**Target minimum direct gap among crystals of three elements**

This page records a search among 9 crystals of three elements for a minimum direct gap of 1.3 eV, with a tolerance of 0.1 eV. Each candidate is calculated in turn with LDA in GPAW 26.7.0. For the structures, we used geometries relaxed with PBEsol. The following table lists the candidates together with their mean atomic mass, known beforehand.

| candidate | mean atomic mass (u) |
|---|---|
| SnSiO4 (Imm2) | 35.13 |
| NaBeSb (P6_3/mmc) | 51.25 |
| Al2AsP (Pmn2_1) | 39.96 |
| ScAl3O6 (Pm) | 22.19 |
| CaSnO3 (cubic perovskite) | 41.36 |
| MgCdTe2 (P-4m2) | 97.98 |
| BaPbO3 (P6_3/mmc) | 78.51 |
| NbAlO4 (P2_12_12) | 30.65 |
| Bi4Te3S3 (Cm) | 131.49 |

For crystals of three elements, previous results suggest that the minimum direct gap is usually smaller when the mean atomic mass is higher. This steers the search. Starting with ScAl3O6, the result is 3.2 eV. Too high, then, so we look for a higher mean atomic mass and pick MgCdTe2 (97.98 u). The result is 1.3 eV. The result meets the target of 1.3 eV, so this is the crystal we wanted.